# Finding the share of N replaced by O that gives Si5SnN8 (Pm) a chosen lattice parameter b

Our target is a lattice parameter b of 2.989 Å for Si5SnN8 (Pm), with a tolerance of 0.001 Å. The setting we vary is the share of N replaced by O, and each run uses PBEsol in VASP. The available settings are 0, 4.17, 6.25 and 12.5 %. Calculations at any other setting cannot be requested.

The search begins with a run at 12.5 %, which gives 2.962 Å. Since the first run already sat at one end of the range and fell short, the search can only continue in one direction. The next run uses 6.25 % and returns 2.980 Å. From a straight line through the last two points, the target should lie near 3.1 %. The nearest setting we can use is 4.17 %, and it gives 2.981 Å. The result moved toward the target without reaching it, so the next run goes further, to 0 %, and gives 2.989 Å. That is close enough to 2.989 Å to fall within the tolerance, and the search stops after four runs.